The question here: at what biaxial strain in the (11-20) plane does the density of PbSnS2 (R-3m) reach 6.766 g/cm³, within 0.006 g/cm³? We answer it with LDA calculations in CP2K. Keep in mind that the runs are limited to 0, +0.5, +1 and +1.5 %.

Our first calculation is at 0 %, and it gives 6.807 g/cm³. We are too high at the moment. Recall that stretching a crystal usually lowers its density. Following that, we try +0.5 % next, which gives 6.764 g/cm³. That meets the target, so we stop after two runs. For exactly 6.766 g/cm³, interpolation between the runs gives about +0.477 %.